## Search for a target minimum direct gap among crystals that contain bismuth

Calculations with r2SCAN+rVV10 in VASP 6.6.1, carried out for one candidate at a time, are used to find which of 11 crystals that contain bismuth has a minimum direct gap of 0.959 eV within 0.050 eV. Earlier calculations give the volume per atom of each candidate, as listed in the following table.

```json
[
  {"candidate": "GeBiSb3Te7 (P3m1)", "volume per atom (Å³)": 32.22},
  {"candidate": "CoBiS3 (C2/m)", "volume per atom (Å³)": 21.87},
  {"candidate": "CuBiO2 (Pma2)", "volume per atom (Å³)": 16.29},
  {"candidate": "GeBi4Te7 (P-3m1)", "volume per atom (Å³)": 33.57},
  {"candidate": "TaBiC2 (R3m)", "volume per atom (Å³)": 19.18},
  {"candidate": "GeBi2Sb2I2 (R-3m)", "volume per atom (Å³)": 33.35},
  {"candidate": "Bi2SeO2 (I4/mmm)", "volume per atom (Å³)": 18.35},
  {"candidate": "GeBiSb3S7 (P3m1)", "volume per atom (Å³)": 23.86},
  {"candidate": "AlBiO3 (R3c)", "volume per atom (Å³)": 10.97},
  {"candidate": "Sn3Bi6Te11Se (Cm)", "volume per atom (Å³)": 33.75},
  {"candidate": "ScBiTe2S (R3m)", "volume per atom (Å³)": 28.70}
]
```

Among crystals that contain bismuth, a larger volume per atom has in earlier results mostly gone together with a smaller minimum direct gap, and the selection follows this relation.

The first candidate is AlBiO3, with a minimum direct gap of 3.404 eV. A result above the target calls for a crystal with a larger volume per atom. The next candidate, GeBi2Sb2I2 (33.35 Å³), gives 0.177 eV. The last two results, taken on a straight line, point to a volume per atom of about 27.93 Å³. The closest remaining crystal, ScBiTe2S with 28.70 Å³, gives 0.942 eV. With its result inside the tolerance, this crystal is the one sought, and no further candidates are examined.